## Search for the share of O replaced by S that gives ZnAg2SiO4 (Pc) the wanted density

The aim is to find the share of O replaced by S at which ZnAg2SiO4 (Pc) has a density of 5.33 g/cm³ (within 0.10 g/cm³), using PBEsol calculations carried out with VASP 6.6.1. Only the settings 0, 25, 62.5, 87.5 and 100 % were accessible in the calculations.

The first run, at 87.5 %, gives 4.55 g/cm³.

This is below the target, and since a single run does not show which direction to take, a second run follows at 25 %, giving 5.67 g/cm³.

A run at 62.5 %, between 25 % and 87.5 %, whose results enclose the target, gives 4.95 g/cm³.

Although 5.33 g/cm³ falls between the results for the neighbouring settings 25 % and 62.5 %, neither comes within the tolerance. Of the two, 25 % is closer, giving 5.67 g/cm³. Interpolating linearly between them places the target at about 43 %.

For reference, the runs discussed above are summarized below in chronological order.

```
share replaced (%)  density (g/cm³)
87.5                           4.55
25                             5.67
62.5                           4.95
```